To identify which of 12 crystals of four elements reaches a maximum zone-centre phonon frequency without LO shift of 575.92 cm⁻¹ within 20.00 cm⁻¹, the maximum zone-centre phonon frequency without LO shift is calculated candidate by candidate with PET-OMAD-S as implemented in UPET 0.3.1.

For each candidate, the bulk modulus obtained in earlier calculations is given in the table below.

| candidate | structure | bulk modulus (GPa) |
|---|---|---|
| AlGaPN | Cm | 114 |
| Mg2Cd4Te3Se3 | P3m1 | 42 |
| Sc3Ga3In2N8 | Pm | 145 |
| ZrHf2BC2 | P3m1 | 202 |
| Y2ScGaN4 | R-3m | 180 |
| ScAl2InN4 | P3m1 | 162 |
| Al2InBSb4 | Pmm2 | 55 |
| ScAl2InN4 | R3m | 220 |
| ZrTi2NbSi8 | Amm2 | 137 |
| Zn2CdSe2S | Cm | 62 |
| TiAlAgRu | F-43m | 166 |
| TiTa4NbC6 | Cm | 289 |

For crystals of four elements, it is known from earlier results that the maximum zone-centre phonon frequency without LO shift is mostly higher where the bulk modulus is higher. This relation served as a guide in the search. A value of 767.70 cm⁻¹ is found for the first candidate, ScAl2InN4 (P3m1). The value is too high, and Zn2CdSe2S, having a lower bulk modulus of 62 GPa, is therefore examined. It gives 298.94 cm⁻¹. From a straight line through the last two points, the target is expected near a bulk modulus of 121 GPa. Among those remaining, AlGaPN (114 GPa) is nearest, and its calculation gives 571.11 cm⁻¹. The target of 575.92 cm⁻¹ is reached within the tolerance, and the search was completed after three runs with this crystal.